Which of 13 tellurium-doped crystals has a maximum gap near the Fermi level of 1.696 eV, within 0.060 eV? We calculate the maximum gap near the Fermi level for one candidate at a time, with GFN1-xTB in tblite. Earlier work gives us the distance to the site's neighbours for all candidates. The table collects them.

```
candidate,crystal structure,defect,mean distance to neighbours (Å)
CuI,zinc blende,"Te-doped, cell of 32 atoms",2.54
B3AsP2,Imm2,"Te-doped, cell of 30 atoms",2.21
WSeS,P-6m2,"Te-doped, cell of 24 atoms",2.71
B2AsN,P-4m2,"Te-doped, cell of 32 atoms",2.17
W2Mo2SeS7,P3m1,"Te-doped, cell of 48 atoms",2.71
CuCl,zinc blende,"Te-doped, cell of 32 atoms",2.50
W2SeS3,P3m1,"Te-doped, cell of 24 atoms",2.71
ZrSeS,Imma,"Te-doped, cell of 24 atoms",2.91
BP,wurtzite,"Te-doped, cell of 36 atoms",2.21
WMoSe2S2,P3m1,"Te-doped, cell of 48 atoms",2.73
Pt3Se4S2,–,"Te-doped, sheet, cell of 27 atoms",2.65
WS2,–,"Te-doped, sheet, cell of 36 atoms",2.72
WMoSe4,P-6m2,"Te-doped, cell of 24 atoms",2.73
```

Earlier results for tellurium-doped crystals show that those with a larger distance to the site's neighbours mostly have a smaller maximum gap near the Fermi level. We use this to guide the choice.

We start with Te-doped WMoSe4. The result is 0.962 eV. The result lies below the target. The next candidate needs a smaller distance to the site's neighbours. We take Te-doped CuCl (2.50 Å) and get 1.735 eV. This is the crystal we are looking for, so the search ends.